Screening sodium vacancies for a target defect formation energy

Which of 14 sodium vacancies has a defect formation energy of 1.42 eV, within 0.10 eV? The defect formation energy is calculated for one candidate at a time with PET-OMat-S in UPET 0.3.1. From earlier calculations, the outward shift of the neighbours of every candidate is already known, as listed below.

```
candidate   crystal structure                                                                 defect  mean outward shift of neighbours (Å)
NaCrN2                  I-42d                                           Na vacancy, cell of 31 atoms                                  0.05
NaH                    I4/mmm  Na vacancy, +0.5% biaxial strain in the (001) plane, cell of 31 atoms                                  0.17
Na2MnCoAs2              P-4m2                                           Na vacancy, cell of 23 atoms                                 -0.03
Na2Cu2TeO6               C2/m                                           Na vacancy, cell of 32 atoms                                  0.06
NaAlSi                 P4/nmm                                           Na vacancy, cell of 23 atoms                                 -0.05
NaLiAu2Ge2               Imm2                                           Na vacancy, cell of 23 atoms                                 -0.04
Na6MnCl8                Fm-3m                                           Na vacancy, cell of 29 atoms                                  0.08
NaAlGe                 P4/nmm                                           Na vacancy, cell of 23 atoms                                 -0.05
NaSi2N3                Cmc2_1                                           Na vacancy, cell of 35 atoms                                  0.05
Na3CuO2                  Ibam                            Na vacancy (11-fold site), cell of 23 atoms                                 -0.09
Na4MnSN2               P4/mmm                            Na vacancy (10-fold site), cell of 31 atoms                                 -1.21
Na2MgZnAs2              P-4m2    Na vacancy, −2% biaxial strain in the (001) plane, cell of 23 atoms                                 -0.04
Na2Ti2Sb2O             I4/mmm                                           Na vacancy, cell of 34 atoms                                 -0.02
Na2SO4                   Fddd                                           Na vacancy, cell of 41 atoms                                  0.18
```

For sodium vacancies, earlier results point to a trend: a larger outward shift of the neighbours mostly comes with a higher defect formation energy. The choice of candidates follows it.

The search begins with the Na vacancy in Na2Cu2TeO6, which gives 3.14 eV.

With the value above the target, the Na vacancy in Na3CuO2 is tried next for its smaller outward shift of the neighbours of -0.09 Å. The result is 1.31 eV.

Too low. Moving to a larger outward shift of the neighbours, the next choice is the Na vacancy in NaAlSi (-0.05 Å), which yields 1.03 eV.

The result for the Na vacancy in NaAlSi moved away from the target, against the rule of thumb, so the outward shift of the neighbours is not all that counts. The search continues. Since the result is too low, the next candidate has a larger outward shift of the neighbours. The Na vacancy in NaCrN2, with 0.05 Å, gives 1.39 eV.

With this crystal found, the search is complete after four runs.